Which of 15 crystals of space group P3m1 has a band gap of 0.59 eV, within 0.10 eV, is determined by calculating the band gap of one candidate at a time with PBE in ABINIT 10.8.3. Values of mean nearest-neighbour distance for the candidates, as obtained in earlier calculations, are collected below.

```
candidate,mean nearest-neighbour distance (Å)
ScCuS2,2.36
ZnHgBiCl,2.63
Ga2InBN4,1.84
YScAlN3,2.23
SiSn,2.59
AlGa2SbAs2,2.52
Al2GaSb3,2.69
HfTiSn2O8,1.88
LaYO3,2.33
ZnHgBiI,2.83
SiSn7,2.78
Ga2AsP,2.42
GaInAs2,2.54
LaAlO3,2.04
ZnCdSe2,2.54
```

The selection relies on a trend seen in earlier results for crystals of space group P3m1: a larger mean nearest-neighbour distance mostly accompanies a smaller band gap.

The first calculation, for LaAlO3, gives 2.05 eV.

This is above the target, so a crystal with a larger mean nearest-neighbour distance is taken next: ScCuS2, with a mean nearest-neighbour distance of 2.36 Å. It gives 0.87 eV.

Joining the two latest results by a straight line gives a mean nearest-neighbour distance of roughly 2.44 Å for the target. Among those left, Ga2AsP, with 2.42 Å, lies nearest. Its result is 0.69 eV.

The result agrees with the target of 0.59 eV within the tolerance, and this crystal is therefore the one that was sought.